The task is to find, among 14 crystals of three elements, one with a band gap of 1.613 eV, to within 0.200 eV. Each candidate needs its own HSE06 calculation in VASP 6.6.1. The crystal structures were relaxed with PBE+D3(BJ) before these calculations.

Here is the known mean atomic mass of each candidate.

```
candidate	structure	mean atomic mass (u)
ScSbTe3	P2/m	109.90
LiGaS2	P-4m2	35.20
CrSiTe3	R-3	92.58
Zr2Br3Cl5	P1	59.94
HfSiSe	P4/nmm	95.18
AlB5P6	P-6m2	22.24
Mo4SeS7	P3m1	57.27
MoAsF	R3m	63.29
CuSbS2	Pnma	62.36
Al4SeS3	P-6m2	35.38
MgSbSe3	R-3	76.60
InB5N6	P-62m	21.08
Hg2SiO4	Fddd	70.47
ReSeS	P6_3mc	99.08
```

Earlier results for crystals of three elements show that a higher mean atomic mass mostly goes with a smaller band gap. We use this to choose the next candidate.

For MoAsF, the first candidate, you obtain 1.867 eV.

That is too high, so the next candidate has a higher mean atomic mass: Hg2SiO4, with 70.47 u. It gives 2.928 eV.

With Hg2SiO4, the value moves the wrong way. The mean atomic mass does not tell the whole story, so you keep searching. Since the value exceeds the target, HfSiSe comes next, with a higher mean atomic mass of 95.18 u. It gives 0.000 eV.

The last two points suggest, on a straight line, a mean atomic mass of roughly 81.57 u. Among the remaining crystals MgSbSe3 is closest, at 76.60 u. Its result is 1.653 eV.

The value is close enough to 1.613 eV, so this crystal is the answer.